**Finding the biaxial strain in the (0001) plane at which AlGa3O6 (R3) reaches a chosen effective hole mass**

Using CP2K 2026.2 and LDA, we look for the biaxial strain in the (0001) plane at which the calculated effective hole mass of AlGa3O6 (R3) equals 1.670 mₑ, allowing a deviation of 0.020 mₑ. For this task, the runs have been set up at -1, 0, +1 and +2 % and at no other settings.

Our first run is at 0 %, and it comes out at 1.415 mₑ. The value lies below the target. Since one run does not show the direction, we try +1 % next, which gives 1.507 mₑ. Fitting a straight line through the last two runs, we expect the target at about +2.8 %, so the next run is at +2 %, the nearest possible setting. It gives 1.678 mₑ. This result is within the tolerance, which completes the search.